At which biaxial strain in the (001) plane does the mean nearest-neighbour distance of Ba2TiSnO6 (Fm-3m) come to 2.178 Å, within 0.002 Å? This is determined from PET-OMat-S calculations carried out in UPET. Within the present scheme, calculations are possible exclusively at -2.4, -1.2, 0, +1.2 and +2.4 %.

The search begins at +1.2 %, where the value is 2.198 Å.

The current value is too high. It is known that stretching a crystal usually moves its atoms apart. The search therefore moves to 0 %, which yields 2.194 Å.

The last step went in the right direction but not far enough. The next run, at −1.2 %, further along, gives 2.177 Å.

Since this is within the tolerance, the search terminates here, having required three runs.

The setting at which the value would be exactly 2.178 Å is estimated by interpolation as about −1.13 %.